Crystals that contain titanium screened for a target minimum direct gap

Calculations with optB88-vdW in VASP 6.6.1 are used to search 12 crystals that contain titanium. The target is a minimum direct gap of 1.982 eV, with a tolerance of 0.070 eV. One candidate is calculated at a time. Each candidate's volume per atom is available from earlier calculations. These values appear in the table that follows.

| candidate | structure | volume per atom (Å³) |
|---|---|---|
| SrTiO3 | R3c | 12.13 |
| TiCoSb | half-Heusler | 17.00 |
| CaTiO3 | R3c | 11.49 |
| PbTiO3 | P4mm | 12.98 |
| SrTiO3 | cubic perovskite | 12.09 |
| Ba2HfTiO6 | P4/mmm | 13.89 |
| Hf3TiO8 | P-43m | 10.77 |
| BaTiO3 | Amm2 | 13.26 |
| Zr2HfTiO8 | P-42m | 10.97 |
| TiO2 | I4_1/amd | 11.58 |
| NaLaTi2O6 | P4/mmm | 11.84 |
| TiPtSi | half-Heusler | 17.13 |

For crystals that contain titanium, earlier results indicate that the volume per atom and the minimum direct gap tend to move in opposite directions. This informs which candidate to try. The starting candidate is BaTiO3. The value obtained is 2.601 eV. Too high. We move to a larger volume per atom and select TiCoSb, with 17.00 Å³. There the value is 1.690 eV. The result lies below the target. We therefore turn to a crystal with a smaller volume per atom: Ba2HfTiO6, at 13.89 Å³. Its value is 1.935 eV. The search is complete after three runs. This is the crystal sought.